**Tuning the density of Sc6GaN7 (Immm) by biaxial strain in the (001) plane**

At which biaxial strain in the (001) plane does Sc6GaN7 (Immm) have a density of 4.537 g/cm³, within 0.007 g/cm³? To be answered by SevenNet-l3i5 calculations in SevenNet. Runs are available only at -1, -0.5, 0, +0.5 and +1 %.

At 0 %: 4.583 g/cm³. Value so far is too high. Since stretching a crystal usually lowers its density, the next setting is +0.5 %, which gives 4.551 g/cm³.

Right direction, not far enough. Next at +1 %: 4.518 g/cm³. Neither +0.5 % nor +1 % gives a value within tolerance, although the target of 4.537 g/cm³ lies between the two results and no setting exists between them. +0.5 % is nearer, at 4.551 g/cm³. Interpolated setting for the target: about +0.71 %.